Among 10 crystals of four elements, one with an effective hole mass of 0.809 mₑ, within 0.020 mₑ, was sought. The effective hole mass was calculated for one candidate at a time with GPAW at the PBE+D3(BJ) level.

The table below gives the minimum direct gap of each candidate, as obtained in earlier calculations.

\begin{tabular}{lrr}
\hline
candidate & structure & minimum direct gap (eV) \\
\hline
NbReMo2S8 & Pm & 0.9 \\
Li2Be2SeC & P4mm & 1.9 \\
SrPbAsBr & Pmm2 & 1.1 \\
LiAuIBr & P3m1 & 0.7 \\
In4TeSeS2 & Cm & 0.5 \\
In6Te3Se2S & Cm & 0.8 \\
Zr2Hf2SnS10 & P-3m1 & 1.4 \\
HfSn2Se2S4 & Cm & 0.9 \\
W2MoTeS5 & Cm & 1.5 \\
V2MoSiO10 & P-4 & 1.7 \\
\hline
\end{tabular}

Earlier results for crystals of four elements show that those with a larger minimum direct gap mostly have a larger effective hole mass. This is used to guide the choice of candidates.

A first calculation for SrPbAsBr gave 0.857 mₑ.

A result above the target was obtained, so NbReMo2S8 was selected, having a smaller minimum direct gap of 0.9 eV. The calculation gave 0.819 mₑ.

This crystal meets the tolerance and is recorded as the result of the search, which required two runs.